The question is at which strain along [100] under uniaxial stress the density of B2SbAs (Cm) reaches 5.63 g/cm³, within 0.01 g/cm³. We answer it with WC calculations in SIESTA. Each run must use one of the settings 0, +1, +2 and +3 %. Other settings are not available.

We start at 0 % and obtain 5.66 g/cm³. Known from physics: stretching a crystal usually lowers its density. With the current value too high, the search moves to +2 % and obtains 5.59 g/cm³. The last two runs, joined by a straight line, point to roughly +0.9 %. At +1 %, the nearest setting available, the result is 5.63 g/cm³. The result is within the tolerance, which completes the search. In total we made three runs.

For reference, all runs are collected in the following table in the order they were carried out.

```
strain (%)	density (g/cm³)
0	5.66
2	5.59
1	5.63
```